Using PBE in VASP 6.6.1, we will calculate the volume per atom of 9 crystals of space group Cmcm one by one until we find one at 25.4 Å³, allowing a deviation of 0.3 Å³.

The following table shows the mean atomic mass of each candidate, known in advance.

| candidate | mean atomic mass (u) |
|---|---|
| Mn3Ga | 58.63 |
| Tb2MnSb2 | 123.26 |
| Zr3N2O3 | 43.71 |
| V3Ni2Ge3 | 61.01 |
| CdCuAg | 94.61 |
| ZrHfNiGe4 | 88.42 |
| Au2SiP2 | 96.79 |
| SrCuO2 | 45.79 |
| LiFeSi2 | 29.74 |

What do earlier results for crystals of space group Cmcm tell us? Mostly, a higher mean atomic mass goes together with a larger volume per atom, and we will let this guide the choice.

First on the list is LiFeSi2, which gives a volume per atom of 13.3 Å³. That falls short, so the next candidate is Tb2MnSb2, with a higher mean atomic mass of 123.26 u. Its result is 25.3 Å³. This crystal matches the target, which ends the search after two runs.